**Locating a desired value of band gap among crystals that contain indium**

Among 9 crystals that contain indium, a crystal with a band gap of 0.82 eV, within 0.09 eV, was sought by calculating the band gap of one candidate after another with HISS+SOC in the unnamed plane-wave code. The underlying structures are those obtained from an earlier relaxation with r2SCAN.

For all candidates, the mean atomic mass is known beforehand, as shown below.

| candidate | structure | mean atomic mass (u) |
|---|---|---|
| AlGa3InP5 | R3m | 50.6 |
| In6Pt | P4/mmm | 126.3 |
| GaIn3P4 | Pmm2 | 67.3 |
| ScInPdPt | F-43m | 115.3 |
| In2SbAs | Pmn2_1 | 106.6 |
| Ga3In2P5 | I-4m2 | 59.4 |
| Sc3InO | Pm-3m | 53.1 |
| In2AgAsSe2 | I-4m2 | 95.1 |
| InSb | zinc blende | 118.3 |

In earlier results for crystals that contain indium, the band gap mostly falls as the mean atomic mass rises, and this relation guided which candidate came next. The first candidate is Ga3In2P5, whose band gap comes out as 2.27 eV. The result lies above the target, and the search moves to a higher mean atomic mass. For In2SbAs (106.6 u) the calculation yields 0.17 eV. Drawing a straight line through the last two points suggests a mean atomic mass of roughly 92.0 u, and In2AgAsSe2, at 95.1 u, is the closest candidate left. Its value is 0.80 eV. Its result meets the target of 0.82 eV within the tolerance, which identifies it as the crystal sought.